Searching crystals of three elements for a given elastic constant C12

Calculations with MACE-MPA-0+D3(BJ) in MACE are run on 11 crystals of three elements in turn. The aim is an elastic constant C12 of 98 GPa. The tolerance is 5 GPa. For each candidate, the formation energy is already known from earlier calculations. The table shows these values.

```
candidate                  formation energy (eV/atom)
NaNbO3 (P4/mbm)                                 −2.61
Hf3TiO8 (P-43m)                                 −3.63
CaZnO2 (R3m)                                    −2.22
GeBiTe3 (P-31m)                                 −0.16
GaInO3 (R3c)                                    −1.92
Ba2Ta2O7 (Fd-3m)                                −3.05
In2SeS (P-6m2)                                  −0.55
GaInSb2 (P3m1)                                  −0.07
SrCa2Te3 (P-3m1)                                −1.72
CaTiO3 (cubic perovskite)                       −3.32
KNbS3 (R3m)                                     −1.06
```

Earlier results cover crystals of three elements. They show that a higher formation energy mostly comes with a lower elastic constant C12. The workflow uses this to pick candidates.

1. GeBiTe3 is calculated first. It gives 19 GPa.
2. The value falls short of the target. A crystal with a lower formation energy is chosen next: NaNbO3, at −2.61 eV/atom. It gives 77 GPa.
3. A linear estimate from the last two results points to a formation energy of about −3.50 eV/atom. The closest remaining candidate is Hf3TiO8, with −3.63 eV/atom. Its result is 140 GPa.
4. The linear estimate through the last two points is a formation energy of about −2.95 eV/atom. No remaining candidate matches it exactly. Ba2Ta2O7 is nearest, at −3.05 eV/atom, and gives 106 GPa.

The interval for the wanted formation energy is now bounded by −3.05 eV/atom and −2.61 eV/atom. This interval follows from the results so far and the search rule. No untried candidate lies inside it, so the search ends here. In total, four runs were made. The nearest value came from Ba2Ta2O7, at 106 GPa.